I tried to determine the share of Si replaced by Sn at which Mg2Si (antifluorite) reaches a transverse speed of sound of 2.937 km/s, allowing a deviation of 0.090 km/s. All runs were done with PBEsol in VASP. Runs were possible only at 0, 25, 50 and 75 %, so I had to choose from these values.

At 0 %, where I began, the value came out as 4.826 km/s.

Since I had started at one end of the range and the result was too high, I could only move in one direction. I chose 50 % next, and it gave 3.409 km/s.

I drew a straight line through my last two results, which crosses the target near 67 %. The nearest setting available was 75 %, giving 2.983 km/s.

The result is within the tolerance, which ended the search after three runs.

For reference, the table gives each of these runs in the sequence I ran them.

| share replaced (%) | transverse speed of sound (km/s) |
|---|---|
| 0 | 4.826 |
| 50 | 3.409 |
| 75 | 2.983 |